Which of 11 crystals of two elements reaches an effective hole mass of 1.40 mₑ within 0.07 mₑ? We answer this by calculating each candidate in turn with r2SCAN+rVV10 in VASP 6.6.1. The crystal structures stem from an earlier PBEsol relaxation.

From earlier calculations, the minimum direct gap of each candidate is known:

| candidate | structure | minimum direct gap (eV) |
|---|---|---|
| Ga2S3 | Cc | 2.336 |
| SiGe9 | I-4m2 | 0.582 |
| HfO2 | rutile | 4.473 |
| BP | wurtzite | 2.927 |
| CdSe | wurtzite | 1.091 |
| WO3 | P2_1/c | 1.726 |
| Fe2Si3 | P-4c2 | 0.327 |
| In2S3 | Cc | 2.056 |
| ZrO2 | Pca2_1 | 4.517 |
| Si9Ge | R3m | 1.737 |
| CaF2 | fluorite | 8.142 |

Earlier results for crystals of two elements show that those with a larger minimum direct gap mostly have a larger effective hole mass. This guides the choice of candidates.

The first candidate is Si9Ge, and its effective hole mass comes out as 0.21 mₑ.

The value falls short, so we move to HfO2, with a larger minimum direct gap of 4.473 eV. It returns 1.91 mₑ.

A linear estimate from the last two results suggests a minimum direct gap of about 3.652 eV. Among those left, BP is nearest, at 2.927 eV. Its result is 0.34 mₑ.

The search rule, applied to the results so far, puts the minimum direct gap of the wanted crystal between 2.927 eV and 4.473 eV. No remaining candidate has a minimum direct gap in that window, so the screening stops here. The nearest value comes from HfO2, with 1.91 mₑ.